Which of 11 crystals that contain strontium has a mean nearest-neighbour distance of 2.0599 Å, within 0.0200 Å? The mean nearest-neighbour distance is calculated for one candidate at a time with PBEsol in VASP 6.6.1.

The following table gives the mean atomic mass, which is known for all candidates.

| candidate | mean atomic mass (u) |
|---|---|
| Sr3HfPb2O9 (Cmmm) | 66.65 |
| SrVInO4 (I4mm) | 45.34 |
| SrGa3Pt (I4mm) | 98.37 |
| Sr2H3NO6 (P-62m) | 24.02 |
| Sr2Cu3Cl2O4 (I4/mmm) | 45.52 |
| KSrSiO3F (P-6m2) | 31.69 |
| SrS2 (Immm) | 50.58 |
| Ba3Sr3V2N6 (P-6) | 61.48 |
| Sr3NbInO7 (I4mm) | 48.55 |
| SrIn2H2 (P-3m1) | 63.86 |
| Sr3Hf2SnO9 (P-3m1) | 58.84 |

Earlier results for crystals that contain strontium show that those with a higher mean atomic mass mostly have a larger mean nearest-neighbour distance. This tendency guides the choice among the candidates.

The search begins with KSrSiO3F. Its mean nearest-neighbour distance is 1.9650 Å.

The value falls short of the target, so we turn to a higher mean atomic mass and calculate SrVInO4 (45.34 u), which yields 2.0676 Å.

This value agrees with the target of 2.0599 Å within the tolerance, so this crystal is the one looked for.